### Tuning the volume per atom of TiGeO4 (I-4m2) by biaxial strain in the (001) plane

At which biaxial strain in the (001) plane does the volume per atom of TiGeO4 (I-4m2) reach 10.858 Å³, within 0.020 Å³? I answer this question with calculations using PBEsol in VASP 6.6.1. The available data are limited to the settings -2.4, -1.2, 0, +1.2 and +2.4 %.

The run at 0 %, with which I began, gives 11.060 Å³. The search has so far produced a value that is too high. As stretching a crystal usually gives it more volume, the setting to try next is −1.2 %. Its result is 10.952 Å³. On a linear estimate from the last two runs, the target lies at about −2.2 %. The next run was therefore at −2.4 %, which is as close as the settings allow, and it gives 10.850 Å³. That is close enough to 10.858 Å³, and the search is complete.